# Determination of the biaxial strain in the (001) plane that sets the volume per atom of Si4GeSn3 (P2)

To find the biaxial strain in the (001) plane giving Si4GeSn3 (P2) a volume per atom of 25.432 Å³ (tolerance 0.040 Å³), a series of MACE-MPA-0 calculations was run in MACE. Runs are limited to -3, -2, -1 and 0 %.

A first calculation at −2 % yields 25.506 Å³.

Given that the present value is too high and that stretching a crystal usually gives it more volume, the appropriate next setting is −3 %. It gives 25.326 Å³.

No setting satisfies the tolerance. The neighbouring settings −3 % and −2 % bracket the target of 25.432 Å³, and of these −2 % comes closest, with 25.506 Å³. Interpolating linearly between them places 25.432 Å³ at about −2.4 %.